The task: among 12 crystals that contain germanium, find one whose minimum optical phonon frequency is 133.48 cm⁻¹, within 4.00 cm⁻¹. We run PBE in VASP 6.6.1 for one crystal at a time. Earlier calculations give the volume per atom of each candidate. Here they are.

| candidate | structure | volume per atom (Å³) |
|---|---|---|
| Si3Ge | R3m | 21.2 |
| YNi2Ge2 | I4/mmm | 16.3 |
| Si3Ge3N8 | P-6 | 11.6 |
| VGeO4 | Cmmm | 9.9 |
| CoPt3Si3Ge | Pm | 14.7 |
| SiGe3 | P6_3mc | 22.8 |
| SiGe4Sn | P3m1 | 25.2 |
| SiGe3O8 | P2 | 9.1 |
| Si5Ge | Pmma | 20.9 |
| CeNi2SiGe | I4mm | 16.1 |
| CaGaGeH | P3m1 | 17.9 |
| Si5Ge3 | Cmm2 | 21.5 |

Earlier results for crystals that contain germanium link the two properties the opposite way: a larger volume per atom mostly comes with a lower minimum optical phonon frequency. This holds for crystals that contain germanium, and we use it to guide the choice.

We begin with SiGe4Sn and get 47.97 cm⁻¹. Too low. The next candidate should have a smaller volume per atom. We choose CoPt3Si3Ge, whose volume per atom is 14.7 Å³, and get 55.54 cm⁻¹. That is too low. So next we pick a crystal with a smaller volume per atom: VGeO4, at 9.9 Å³. It gives 147.74 cm⁻¹. The linear estimate from the last two results is a volume per atom of about 10.6 Å³. Si3Ge3N8, at 11.6 Å³, is the nearest one left. Its result is 136.58 cm⁻¹. This is the crystal we were looking for.